The aim is to find, among 9 crystals that contain silicon, a crystal whose effective electron mass is 0.55 mₑ to within 0.03 mₑ. Each candidate is calculated in turn with PBE using CP2K. The crystal structures were relaxed beforehand with PBEsol. For each candidate, the minimum direct gap is known from previous calculations and is shown below.

| candidate | structure | minimum direct gap (eV) |
|---|---|---|
| Si3GeO8 | P-4 | 5.61 |
| TiNiSi | half-Heusler | 1.31 |
| ZrSiGe2O6 | Pmm2 | 2.34 |
| Hf3Si3N8 | Pm | 2.26 |
| SiGe2PbO8 | Cmmm | 0.80 |
| Ca2TiSiO6 | P4/mmm | 2.48 |
| Si7Ge | R3m | 1.32 |
| HfSi2N4 | P2_1/m | 2.27 |
| SiSe2 | P6_222 | 0.87 |

Among crystals that contain silicon, earlier results indicate that a larger minimum direct gap usually goes with a larger effective electron mass. That trend is used to guide the search.

For the first candidate, SiGe2PbO8, the calculated effective electron mass is 0.19 mₑ. Being too low, this calls for a candidate with a minimum direct gap that is larger. ZrSiGe2O6, at 2.34 eV, gives 0.38 mₑ. As the result lies below the target, the search continues with Ca2TiSiO6, where the minimum direct gap is larger at 2.48 eV, and obtains 0.54 mₑ. That matches the target of 0.55 mₑ, and the search ends after three runs.